### Finding the pressure at which HgI (I4/mmm) has a given minimum direct gap

The task is to find the pressure at which HgI (I4/mmm) has a minimum direct gap of 1.754 eV. A deviation of 0.010 eV is allowed. Each run is a calculation with LDA, done in GPAW. The atomic positions and cells had already been relaxed with HSE06+D3. The allowed settings are 0, 0.5, 1 and 2 GPa. We cannot run a calculation at any other setting.

At 0 GPa, the first calculation gives 1.988 eV. Step 2. The value from the first run is too high. That run used an end setting, so all remaining settings lie on one side of it. We take 1 GPa next. The result is 1.847 eV. The last two runs define a straight line. On it, the target lies at roughly 1.66 GPa. The closest setting we can use is 2 GPa, which gives 1.751 eV. That is within the tolerance, and no further run is needed.